Biaxial strain in the (001) plane required for a chosen density in Cd4TeSe2S (Pm)

The aim is to find the biaxial strain in the (001) plane at which Cd4TeSe2S (Pm) has a density of 5.307 g/cm³ to within 0.010 g/cm³, using r2SCAN in VASP 6.6.1. We can carry out calculations at -2, -1, 0, +1 and +2 %, and at no other settings.

We started at 0 %, which gives 5.401 g/cm³. Because stretching a crystal usually lowers its density, a result that is too high calls for a move towards +2 %. That run gives 5.305 g/cm³. That is within the tolerance of the target, so the search stops here. Interpolated between the runs, +1.96 % would give 5.307 g/cm³ exactly.